Which of 10 films with (010) faces that contain aluminium has a surface energy of 1.684 J/m², to within 0.070 J/m²? To answer this, candidates are calculated one after another with r2SCAN in VASP. The candidates and their mean nearest-neighbour distance, as known from earlier calculations, are given in the table below.

| candidate | crystal structure | film | mean nearest-neighbour distance (Å) |
|---|---|---|---|
| NbAlO4(010) | P2_12_12 | 7.4 Å | 1.862 |
| TiTaAl2C4(010) | C2/m | 7.7 Å | 2.094 |
| Al3As2P(010) | Imm2 | 17.9 Å | 2.393 |
| Sc2AlIn3N6(010) | C2/m | 9.6 Å | 2.126 |
| Al3Sb2As(010) | Imm2 | 12.7 Å | 2.532 |
| Al2GaAsP2(010) | Imm2 | 3.9 Å | 2.305 |
| Al2InSb2As(010) | Cm | 8.7 Å | 2.552 |
| Ga3AlN4(010) | Cm | 4.7 Å | 1.853 |
| GaAlN2(010) | Cm | 4.7 Å | 1.839 |
| AlIn2AsP2(010) | Cm | 4.1 Å | 2.387 |

Since earlier results for films with (010) faces that contain aluminium show a lower surface energy mostly where the mean nearest-neighbour distance is larger, the candidates are chosen with this in view.

The first candidate is NbAlO4(010), with a calculated surface energy of 1.413 J/m².

This is too low, so a crystal with a smaller mean nearest-neighbour distance is taken next. The choice is GaAlN2(010), with a mean nearest-neighbour distance of 1.839 Å, and it gives 2.336 J/m².

Since the result is too high, the search moves to a larger mean nearest-neighbour distance. The candidate Ga3AlN4(010), whose mean nearest-neighbour distance is 1.853 Å, gives 2.192 J/m².

The screening stops here without a result. Taken together, the computed values and the selection rule indicate a mean nearest-neighbour distance between 1.853 Å and 1.862 Å for the wanted crystal, and none of the candidates still untried lies in that range. The value closest to the target of 1.684 J/m² was 1.413 J/m², obtained for NbAlO4(010).